# Selection from crystals that contain tin on the basis of transverse speed of sound

Which of 15 crystals that contain tin has a transverse speed of sound of 1.860 km/s, within 0.070 km/s, was determined by calculating the transverse speed of sound of the candidates one by one with PBE in the unnamed plane-wave code.

The mean atomic mass of each candidate, which is already known, is listed in the following table.

```
candidate,structure,mean atomic mass (u)
Mg2SnSe3,P-3m1,67.4
Sn2SeS,R-3m,87.1
AgPtSn2,P-3m1,135.1
LuSc3Au4Sn4,P-43m,131.0
HgSnCO,R3m,86.8
BaSnSO2,P4/mmm,64.0
Si4Ge4SnC,Imm2,53.4
SnPb6Se7,I4/mmm,136.8
GeSn3O8,P2/m,46.4
LuAuSn,half-Heusler,163.5
Zr4Ni3PdSn4,P-43m,93.5
Sn4As3P,Pm-3m,91.3
KLaSn2O6,Fm-3m,51.1
Ti2Sn3O10,Cmmm,40.8
Sc2Sn2Te5,Cm,107.3
```

For crystals that contain tin, earlier results indicate that the transverse speed of sound is mostly lower when the mean atomic mass is higher. This relation was applied in selecting the candidates. For Ti2Sn3O10, the first candidate, the transverse speed of sound was calculated as 4.037 km/s. Since the value exceeded the target, SnPb6Se7, with a higher mean atomic mass of 136.8 u, was calculated next, yielding 1.897 km/s. With this value, the crystal sought was found, and no further candidates were examined.